The task is to find, among 12 point defects in crystals that contain titanium, a crystal with a defect formation energy of 2.923 eV, to within 0.400 eV. Each candidate is calculated separately with PBEsol in Quantum ESPRESSO 7.5. Before we begin, it helps to see what is known. Earlier calculations give the following outward shifts of the neighbours for the candidates.

```
candidate	crystal structure	defect	mean outward shift of neighbours (Å)
ZrTi5N6	P-3m1	Ti vacancy (site 1 of 3), cell of 47 atoms	0.08
Ti4C3N	Pm-3m	C-on-N antisite, cell of 32 atoms	0.00
ZrTi4N5	R-3m	Zr vacancy, cell of 39 atoms	0.03
BaTi2As2O	P4/mmm	As-on-Ti antisite, cell of 24 atoms	0.07
Ti2NbMoN4	P-3m1	N vacancy (next to 3 Nb and 3 Ti), cell of 31 atoms	0.05
TiGeO4	I4_1/a	Ge vacancy, cell of 23 atoms	0.16
Zr3TiC4	Pm-3m	Zr vacancy, cell of 31 atoms	0.07
SrTiSeO2	P4mm	Se vacancy, cell of 29 atoms	0.12
ZrTi3O8	Cm	Ti vacancy (site 2 of 3), cell of 35 atoms	0.14
TiSn3S8	R-3m	S vacancy (next to 3 Sn), cell of 23 atoms	0.05
TiSi	Cmmm	Ti vacancy, +0.8% biaxial strain in the (010) plane, cell of 31 atoms	-0.06
Zr2HfTiN4	R3m	Ti vacancy, cell of 31 atoms	0.10
```

A trend from earlier results guides the choice. Among point defects in crystals that contain titanium, those whose outward shift of the neighbours is larger mostly have a defect formation energy that is higher.

The search opens with the Ti vacancy in ZrTi5N6, whose defect formation energy turns out to be 4.135 eV.

Too high. To bring the value down, we move to a smaller outward shift of the neighbours. The next candidate is the As-on-Ti antisite in BaTi2As2O with 0.07 Å, and it gives 4.188 eV.

With the As-on-Ti antisite in BaTi2As2O we moved away from the target, not toward it. The outward shift of the neighbours is a guide, not a rule, so the search continues. We are above the target, so the next crystal should have a smaller outward shift of the neighbours. The N vacancy in Ti2NbMoN4 fits, with 0.05 Å, and gives 3.432 eV.

That is too high, so next we pick a crystal with a smaller outward shift of the neighbours: the Zr vacancy in ZrTi4N5, at 0.03 Å. It gives 2.917 eV.

That value is near enough to the target, and we stop here with this crystal.